This memo reports a search among 12 crystals that contain aluminium for one with a maximum zone-centre phonon frequency without LO shift of 330 cm⁻¹, to within 10 cm⁻¹. Candidates are calculated one after another with PET-OMat-S using UPET 0.3.1. Below are the candidates with their mean nearest-neighbour distance, obtained in earlier calculations.

| candidate | mean nearest-neighbour distance (Å) |
|---|---|
| AlGaSbP (Pm) | 2.46 |
| Al2W (antifluorite) | 2.64 |
| VAl4HgSe8 (F-43m) | 2.56 |
| TiTa2Al9 (Fmmm) | 2.71 |
| Hf3Ti3Al2C4 (P-3m1) | 2.31 |
| Al5Sb3AsP (R3m) | 2.54 |
| ZnAl3Ni4 (P4/mmm) | 2.49 |
| HfAlCu (half-Heusler) | 2.59 |
| Hf8Al2C3N3 (P3m1) | 2.36 |
| AlIn2SbAs2 (I-4m2) | 2.64 |
| Al5P2N3 (R-3m) | 2.18 |
| AlCoCu (Imma) | 2.49 |

As earlier results for crystals that contain aluminium show, a larger mean nearest-neighbour distance usually means a lower maximum zone-centre phonon frequency without LO shift. Candidates are chosen with this in mind.

Starting with ZnAl3Ni4 gives a maximum zone-centre phonon frequency without LO shift of 357 cm⁻¹.

With the result too high, the search moves to Al5Sb3AsP, whose mean nearest-neighbour distance is 2.54 Å, a larger value. It yields 412 cm⁻¹.

The result for Al5Sb3AsP moved away from the target, against the rule of thumb, so mean nearest-neighbour distance is not all that counts. The search continues. Next, Al2W, picked for its larger mean nearest-neighbour distance of 2.64 Å because the last value was too high. It returns 265 cm⁻¹.

A straight line through the last two results puts the target at a mean nearest-neighbour distance of about 2.60 Å. Of the remaining candidates, HfAlCu comes nearest (2.59 Å), and it gives 282 cm⁻¹.

Since the result falls short, VAl4HgSe8 is chosen for its smaller mean nearest-neighbour distance of 2.56 Å. Result: 333 cm⁻¹.

This is the crystal the search was looking for, so it ends here.